In this exercise, we look for the pressure at which Ca2GeSnF8 (P4mm) has a density of 4.65 g/cm³, to within 0.02 g/cm³. The calculations use LDA in SIESTA. The settings you can choose from are 0, 1, 2, 3 and 4 GPa, and nothing in between can be run.

Starting at 0 GPa, we obtain 4.49 g/cm³. We move to 1 GPa, since the value so far is too low and pressure raises the density. This run gives 4.58 g/cm³. A straight line through the last two runs reaches the target at about 1.8 GPa. The nearest available setting is 2 GPa, which gives 4.66 g/cm³. This is within the tolerance, so the search ends here.

To keep track, every run mentioned above is listed here in the order in which it was made.

```
pressure (GPa)  density (g/cm³)
0                          4.49
1                          4.58
2                          4.66
```